The question is which of the 10 crystals of two elements reaches a minimum direct gap of 3.57 eV within 0.20 eV. Each candidate gets its own calculation with PBEsol+D3(BJ) in VASP. The table below gives the mean nearest-neighbour distance of each candidate, taken from earlier calculations.

| candidate | structure | mean nearest-neighbour distance (Å) |
|---|---|---|
| GeO2 | P3_121 | 1.7495 |
| ZnS | wurtzite | 2.2995 |
| CdTe | zinc blende | 2.7770 |
| SnC | wurtzite | 2.1688 |
| K2Te | antifluorite | 3.4331 |
| GeO2 | R32 | 1.7678 |
| InSe | P6_3/mmc | 2.6254 |
| AlP | zinc blende | 2.3505 |
| CO2 | R32 | 1.3865 |
| Al2O3 | R-3c | 1.8523 |

Earlier results on crystals of two elements give a trend. Where the mean nearest-neighbour distance is larger, the minimum direct gap is mostly smaller. The choice of candidate follows it.

The first candidate is CO2. Its minimum direct gap comes out at 6.21 eV.

This is above the target. A candidate with a larger mean nearest-neighbour distance is needed, and SnC (2.1688 Å) is chosen. It gives 1.03 eV.

Joining the last two results with a straight line gives a target mean nearest-neighbour distance of about 1.7852 Å. Next is GeO2 (R32), the closest left at 1.7678 Å. It gives 3.04 eV.

By a straight line through the last two results, the target lies near a mean nearest-neighbour distance of 1.6621 Å. GeO2 (P3_121) comes closest among the rest (1.7495 Å) and gives 3.44 eV.

This crystal is the one sought. No further candidates need checking.